## ZrS2 (P2_1/c): determination of the biaxial strain in the (001) plane that yields a target strain normal to the plane

For ZrS2 (P2_1/c), the biaxial strain in the (001) plane is varied until the strain normal to the plane comes within 0.3 % of −1.3 %, with each setting calculated in MACE at the MACE-MPA-0+D3(BJ) level. The available settings are limited to -2.4, -1.2, +1.2 and +2.4 %, and no runs are possible at other values.

Starting at −2.4 %, the first result is 3.0 %. So far the result is too high. It is known that a crystal that is stretched in a plane usually gets thinner across it. The search is therefore moved to −1.2 %, and 1.5 % is obtained. A linear estimate places the target at about +1.0 %. Since +1.2 % is the nearest setting available, the next run is made there, with a result of −1.3 %. The search therefore ends, the target of −1.3 % having been reached within the tolerance after three runs.